The aim is to find the pressure at which Sc (hcp) has a density of states near the Fermi level of 1.74 states/eV per atom, to within 0.01 states/eV per atom. Calculations were performed with PBEsol using VASP. The search is restricted to the computed settings, namely 0, 1.5, 3 and 6 GPa.

At 0 GPa, the initial calculation yields 1.91 states/eV per atom. The search began at the end of the range of settings. That result exceeded the target, which leaves settings in only one direction. Accordingly, 1.5 GPa followed, with a result of 1.86 states/eV per atom. On a straight line through the last two results, the target lies at approximately 5.1 GPa. At 6 GPa, the closest available setting, the value is 1.74 states/eV per atom. As the result falls within the tolerance, the search is complete.